For NiSnPF (P4/mmm), we need the pressure at which its lattice parameter c comes to 4.57 Å within 0.01 Å. We find it with PET-OMat-S runs in UPET. Runs can only be done at 0, 4, 8 and 12 GPa.

At 0 GPa, the first result is 4.70 Å. Next comes 4 GPa, chosen because pressure usually shortens the lattice parameters and the value so far is too high. This run gives 4.65 Å. A straight line through the last two runs reaches the target at about 10.4 GPa. The nearest available setting is 12 GPa, which gives 4.57 Å. That is close enough to the target of 4.57 Å, and the search stops here.